# Screening crystals of space group P3m1 that contain sulfur for a target shear modulus

The search covers 13 crystals of space group P3m1 that contain sulfur. For each candidate, MACE 0.3.16 calculates the shear modulus with MACE-MPA-0. The target is 17.20 GPa, with a tolerance of 0.60 GPa. The table below gives the known mean nearest-neighbour distance of each candidate. The values are taken from earlier calculations.

| candidate | mean nearest-neighbour distance (Å) |
|---|---|
| Cd6TeSe3S2 | 2.656 |
| Zn5BeTeS5 | 2.322 |
| Mg3HgTe2S2 | 2.606 |
| Zn8Se3S5 | 2.386 |
| Zn5CdTeS5 | 2.407 |
| Cd6SeS5 | 2.586 |
| Hg6TeSe2S3 | 2.654 |
| Mg2HgS3 | 2.497 |
| CdHg2S3 | 2.586 |
| Zn5HgTeS5 | 2.408 |
| BeCd5Se3S3 | 2.500 |
| Zn2SeS | 2.395 |
| MgZn2HgS4 | 2.410 |

In earlier results for crystals of space group P3m1 that contain sulfur, the mean nearest-neighbour distance and the shear modulus mostly move in opposite directions. Candidates with a larger mean nearest-neighbour distance are therefore expected to have a lower shear modulus. This guides the choice.

The search begins with Mg3HgTe2S2, which gives a shear modulus of 14.53 GPa. The target is higher than this result. The next choice is Cd6SeS5, whose mean nearest-neighbour distance is smaller, at 2.586 Å. It gives 14.01 GPa. Cd6SeS5 breaks the expected tendency. Its result is further from the target than before. The mean nearest-neighbour distance is therefore not the only factor. Since the value is too low, the next crystal needs a smaller mean nearest-neighbour distance. BeCd5Se3S3 has a mean nearest-neighbour distance of 2.500 Å. Its calculated value is 14.95 GPa. Since the value is too low, the next crystal needs a smaller mean nearest-neighbour distance. Mg2HgS3 has a mean nearest-neighbour distance of 2.497 Å. Its calculated value is 17.56 GPa. The target of 17.20 GPa is met by this crystal. The search stops after four runs.